### Finding the biaxial strain in the (001) plane at which Cu3AsS4 (P-43m) reaches a wanted density

At which biaxial strain in the (001) plane does the density of Cu3AsS4 (P-43m) reach 4.41 g/cm³, within 0.01 g/cm³? We answer this with HSE06 calculations in the unnamed code. Runs can be performed at 0, +0.8, +1.6 and +2.4 %, but not at any intermediate setting.

A first run at 0 % gives 4.44 g/cm³.

The result so far is too high. Since stretching a crystal usually lowers its density, we move to +0.8 %, which gives 4.41 g/cm³.

This is within the tolerance, so the search ends here after two runs.